The aim is to find, among 11 crystals that contain tungsten, a crystal with a mean nearest-neighbour distance of 2.4287 Å, to within 0.0300 Å. Each candidate is calculated in turn with LDA in SIESTA 5.4.2. Known values of the mean atomic mass for the candidates:

| candidate | mean atomic mass (u) |
|---|---|
| W3MoO12 (R-3) | 52 |
| TaNbW2S8 (Pmm2) | 75 |
| CoW (CsCl type) | 121 |
| W2Te2SeS (P3m1) | 122 |
| Ta3WO8 (P2/m) | 71 |
| SrWO4 (I4_1/a) | 56 |
| SrW2O6 (C2/m) | 61 |
| Ti2WMoSi4 (Pm) | 61 |
| W2Mo2Se7S (P3m1) | 95 |
| TiWSeS3 (P3m1) | 68 |
| Pt3Ru3W2 (P-6m2) | 157 |

Within crystals that contain tungsten, earlier results link a higher mean atomic mass to a larger mean nearest-neighbour distance in most cases. I let this steer the search.

I start with CoW, which gives 2.5444 Å. Too high. I pick W2Mo2Se7S, with a lower mean atomic mass of 95 u, and get 2.5092 Å. Above the target, so the next candidate should have a lower mean atomic mass. TaNbW2S8, at 75 u, gives 2.4173 Å. This is the crystal I was looking for, so the search ends here.